At which pressure does the minimum direct gap of AlGa2InO6 (Cm) reach 2.18 eV, within 0.04 eV? Runs with LDA in GPAW 26.7.0 answer this. The structures used here had earlier been relaxed with PBE. Only the settings 0, 3, 6, 9 and 12 GPa are available for calculation, and no values in between can be run.

The first run, at 12 GPa, gives 2.37 eV. The first run used the setting at one end of the range, and its result was too high. Only settings on one side remain, so the next run used 9 GPa, which gave 2.29 eV.

A linear estimate puts the target at roughly 4.9 GPa, so the next run is at 6 GPa, the closest setting. It gives 2.19 eV. That result is within the tolerance, and the search stops after three runs.